Search among crystals that contain arsenic for a target minimum direct gap

Goal: find which of 10 crystals that contain arsenic has a minimum direct gap of 0.20 eV, within 0.05 eV. Candidates are calculated one at a time with LAK in VASP 6.6.1. The mean atomic mass of each candidate is already known:

| candidate | structure | mean atomic mass (u) |
|---|---|---|
| Ga3As2P | I-4m2 | 65.00 |
| AlBAsN | P3m1 | 31.68 |
| GaAs | R-3m | 72.32 |
| BaCaMg4As4 | P2/m | 57.43 |
| GaIn2AsP2 | P3m1 | 72.71 |
| CaCd2As2 | P-3m1 | 82.95 |
| AlGaIn2Sb3As | Amm2 | 95.82 |
| Al5As2P3 | I-4m2 | 37.77 |
| Ga5As4P | I-4m2 | 67.93 |
| Al3Sb2As | P3m1 | 66.56 |

In earlier results for crystals that contain arsenic, the minimum direct gap is mostly smaller where the mean atomic mass is higher. This is used to pick candidates.

1. We start with Al3Sb2As. Its minimum direct gap comes out as 0.93 eV.
2. The result is above the target, so the next candidate has a higher mean atomic mass. AlGaIn2Sb3As, at 95.82 u, gives 0.19 eV.

This crystal is therefore the one looked for. Search complete after two runs.